The aim is to find the share of As replaced by P at which the bulk modulus of TaAs (I4_1md) reaches 204.7 GPa, within 1.0 GPa. This is determined by calculations with PBE in the unnamed plane-wave code. Calculations are available only at the following settings: 0, 25, 50, 75 and 100 %.

The search begins at 75 %, where the result is 197.3 GPa.

This is too low. Since a single run does not show in which direction to move, a second run is made at 100 %, giving 205.3 GPa.

This result is within the tolerance, and the search ends after two runs.

By interpolation between the runs, exactly 204.7 GPa corresponds to a setting of approximately 98.1 %.